The task is to find out at which strain along [100] under uniaxial stress the volume per atom of ZnCd3S4 (Cm) equals 24.47 Å³, within 0.02 Å³, using calculations with MACE-MPA-0 in MACE 0.3.16. The available settings are -2.4, -1.2, 0, +1.2 and +2.4 %, and runs can only be done at these values.

We start at 0 % and get 24.65 Å³.

The value so far is too high. Since stretching a crystal usually gives it more volume, the next run uses -1.2 %, and it gives 24.55 Å³.

A straight line through the last two runs reaches the target at about -2.2 %. The nearest setting available is -2.4 %, and it gives 24.46 Å³.

This falls within the tolerance, so the search is finished.